### Adjusting the share of Mg replaced by Cd to set the lattice parameter a of MgTe (R3m)

Let us ask at what share of Mg replaced by Cd the lattice parameter a of MgTe (R3m) equals 7.9222 Å, allowing a tolerance of 0.0050 Å. The answer comes from calculations with r2SCAN, made in the unnamed plane-wave code. Calculations are available only at the following settings: 0, 16.7, 66.7, 83.3 and 100 %.

We begin at 83.3 % and obtain 8.0040 Å. Since the value is too high and a single run gives no direction, a further run follows at 66.7 %. It gives 7.9834 Å. Drawing a straight line through the last two results, we expect the target at about 17 %. The closest setting we can use is 16.7 %. It gives 7.9376 Å. Continuing in the same direction to 0 %, since the last step fell short, we find 7.9232 Å. The target of 7.9222 Å is thus met within the tolerance, and the search ends.